The target is a minimum optical phonon frequency of 188.8 cm⁻¹ for LiRh2As (Heusler), within 1.0 cm⁻¹. To find the pressure that gives it, runs with PBEsol in Quantum ESPRESSO were made. Runs are restricted to 0, 3, 6 and 12 GPa, and no intermediate settings can be computed.

The search begins at 0 GPa, which gives 175.4 cm⁻¹.

A value that is too low, from a first run at an extreme setting, leaves settings on one side only. Next in line was 6 GPa, which gave 189.2 cm⁻¹. Since the result falls within the tolerance of the target, the search ends.